Tuning the lattice parameter c of TiNbO4 (I-4m2) by pressure

The question is which pressure gives TiNbO4 (I-4m2) a lattice parameter c of 9.392 Å, within 0.020 Å. Runs at several settings with MACE-MPA-0 in MACE answer it. For reference, the available settings are 0, 2.5, 5 and 7.5 GPa, and no others.

A first run is made at 7.5 GPa. The result is 9.170 Å. So far the result is too low, and pressure usually shortens the lattice parameters. The search therefore continues with 2.5 GPa, and the value becomes 9.402 Å.

The result meets the target within the tolerance, which ends the search after two runs. For reference, interpolating the results gives about 2.72 GPa as the setting for exactly 9.392 Å.